Calculations with PET-MAD-S 1.6 in UPET are used to find out at which biaxial strain in the (0001) plane the volume per atom of SiC (P3m1) equals 9.913 Å³, within 0.030 Å³. Only the following settings are available for runs: -3.6, -2.4, -1.2 and 0 %.

The run at 0 % comes first and gives 10.351 Å³. At this stage the value is too high. Physics helps with the next step: stretching a crystal usually gives it more volume. We therefore choose -1.2 %, which gives 10.128 Å³. Drawing a straight line through the last two results, we expect the target near -2.4 %. We run at -2.4 %, the closest setting available, and obtain 9.910 Å³. The value falls within the tolerance, so no further runs are needed. In all, the search took three runs.

For reference, all runs are collected in the following table in the order they were made.

```
strain (%)  volume per atom (Å³)
0                         10.351
-1.2                      10.128
-2.4                       9.910
```